### Screening crystals that contain tungsten for a target volume per atom

SevenNet-l3i5 calculations in SevenNet, one candidate at a time, seek a volume per atom of 16.13 Å³ (within 0.20 Å³) among 13 crystals that contain tungsten. The table gives the mean atomic mass, already known, for every candidate.

| candidate | structure | mean atomic mass (u) |
|---|---|---|
| AlCuWMo | F-43m | 92.6 |
| SrCaW2O8 | I-4 | 51.9 |
| RuW | R-3m | 142.5 |
| Mn2Co4WMoP4 | Pm | 62.4 |
| WSO6 | P4mm | 39.0 |
| W3TeO12 | Pmm2 | 54.4 |
| HfTiW4 | F-43m | 160.3 |
| Cr2WMoN4 | P3m1 | 55.0 |
| NbWSi2Ge2 | Cm | 79.7 |
| Sr2CuWO6 | I4/m | 51.9 |
| W2MoO9 | Cmmm | 50.6 |
| RuW7 | Im-3m | 173.5 |
| TaWMoP3 | P-6m2 | 92.3 |

The choice is guided by earlier results for crystals that contain tungsten: where the mean atomic mass is higher, the volume per atom is mostly larger as well.

SrCaW2O8 comes first and gives 14.49 Å³.

To bring the value up, NbWSi2Ge2 with a higher mean atomic mass (79.7 u) is calculated next: 14.87 Å³.

A linear estimate from the last two results places the target near a mean atomic mass of 171.9 u. The closest remaining candidate is RuW7, at 173.5 u, giving 16.07 Å³.

This crystal meets the target 16.13 Å³ within the tolerance and ends the search after three runs.